Finding the biaxial strain in the (001) plane at which InBP2 (P-4m2) reaches a target density

Question: what biaxial strain in the (001) plane gives InBP2 (P-4m2) a density of 4.354 g/cm³, within 0.010 g/cm³? The runs below use PBEsol as implemented in GPAW 26.7.0. The settings I can compute are limited to 0, +1.5, +3 and +4.5 %.

Starting at +4.5 %, I get 4.213 g/cm³. The value so far is too low. Since stretching a crystal usually lowers its density, I moved to +3 %, which gives 4.285 g/cm³. A linear estimate from the two latest runs gives about +1.6 %. The closest setting I can use is +1.5 %. It gives 4.361 g/cm³. This run, at +1.5 % with 4.361 g/cm³, meets the target. I stop here after three runs.